Out of 12 films that contain gallium we seek one whose electron affinity is 5.0 eV to within 0.1 eV, computing the electron affinity for one candidate at a time with r2SCAN in VASP. Structural relaxation was not part of these runs. It had been done before, with PBEsol.

The band gap of each candidate is known from earlier calculations and is listed in the table below.

```
candidate          crystal structure                     film  band gap (eV)
NbGaO4(100)                     C2/m                    6.0 Å            4.1
Y2AlGaN4(010)                     Cm                    3.5 Å            2.1
Ga4InSbAs4(11-20)                R3m                    4.1 Å            1.7
Ga3In3SbAs5(100)                   –  12 Å, Sb at the surface            1.3
Al4GaP5(11-20)                   R3m                    3.9 Å            2.5
Ga3Sb2P(11-20)                  P3m1                    8.3 Å            1.0
Al3Ga2AsP4(010)                   Cm                    7.8 Å            1.5
Al4GaAs5(100)                    I-4                   13.5 Å            0.7
AlGaInSb3(100)                  Imm2                   11.1 Å            0.7
GaInN2(11-20)                      –   7 Å, Ga at the surface            1.2
AlGa3As2P2(11-20)                R3m                    5.9 Å            0.5
Sc3Ga2N5(100)                   C2/m                    9.0 Å            1.2
```

A guide for the search comes from earlier results for films that contain gallium. Within this group, a larger band gap mostly goes with a smaller electron affinity.

Starting with AlGaInSb3(100), the calculated electron affinity is 4.1 eV. The result lies below the target, which points to a smaller band gap. The next candidate is AlGa3As2P2(11-20), with 0.5 eV, and it gives 5.0 eV. The deviation is within the tolerance. The crystal sought has therefore been found after two runs.